The task is to find, among 13 crystals of space group Pmm2, one with a shear modulus of 20 GPa ± 5 GPa. Candidates are calculated one by one with MACE-MPA-0 in MACE. The mean nearest-neighbour distance of each candidate is known from earlier calculations. The table lists it.

| candidate | mean nearest-neighbour distance (Å) |
|---|---|
| MnFe2Ni6Pt3 | 2.56 |
| AlGa3Bi3P | 2.64 |
| SrCaPI | 2.89 |
| NbPtIrW | 2.76 |
| VWC2 | 2.14 |
| MgPbSeS | 2.67 |
| Ti7CoCu8 | 2.55 |
| K2La2BiSb | 3.36 |
| Be3CdTe3Se | 2.43 |
| SrHgPCl | 2.72 |
| NaLaSn2O6 | 2.16 |
| Zn3In2Ni3 | 2.56 |
| TiTaCo5Ru | 2.56 |

Earlier results for crystals of space group Pmm2 show that a larger mean nearest-neighbour distance mostly goes with a lower shear modulus. This guides the choice among the candidates.

The search starts with Be3CdTe3Se. The result is 32 GPa.

The result is above the target, so a crystal with a larger mean nearest-neighbour distance comes next. This is Ti7CoCu8, with 2.55 Å. Its result is 49 GPa.

The result for Ti7CoCu8 moved away from the target, against the rule of thumb. So the mean nearest-neighbour distance is not all that counts. The search goes on. A larger mean nearest-neighbour distance should lower the result, so we calculate SrHgPCl, with 2.72 Å, and find 9 GPa.

The linear estimate from the last two results is a mean nearest-neighbour distance of about 2.67 Å. Among the remaining candidates, MgPbSeS is nearest, with 2.67 Å. The result is 17 GPa.

This crystal meets the target of 20 GPa. The search stops here.